Target: a longitudinal speed of sound of 5.414 km/s, within 0.200 km/s. Candidates: 15 crystals of three elements. Each is calculated in turn with r2SCAN in the unnamed plane-wave code.

The volume per atom of each candidate is known from earlier calculations. The table lists them.

```
candidate  structure  volume per atom (Å³)
Al2RhIr         P3m1                14.435
Co2Ni4Pt3       C2/m                12.358
ZnHg3Se4       P-43m                27.698
VPdPt           Pmmm                14.242
PdPtSi2       Pmn2_1                14.921
K4CdP2          R-3m                36.088
TiMoN         I4_1md                11.967
ZrMo3N4        P-6m2                10.514
VMoC            P3m1                11.615
TaNbN         P4/nmm                13.095
InAlN2         P-4m2                12.784
TaVN          P4/nmm                11.528
GaIn2N3         P3m1                14.174
Ca3GeS          Imma                28.427
HgCdSe2           Cm                29.199
```

For crystals of three elements, earlier results indicate that the longitudinal speed of sound is mostly lower where the volume per atom is larger. The search uses this to decide which candidate to try.

First candidate: K4CdP2, with 3.672 km/s.

The result is below the target. ZnHg3Se4 has a smaller volume per atom (27.698 Å³) and is tried next. It gives 3.189 km/s.

The rule of thumb fails for ZnHg3Se4. Its result lies further from the target. Other things than the volume per atom matter too. Search continues. As the value is too low, the search moved to a smaller volume per atom, choosing PdPtSi2 (14.921 Å³). The calculation gave 5.299 km/s.

This is the crystal searched for. The search ends.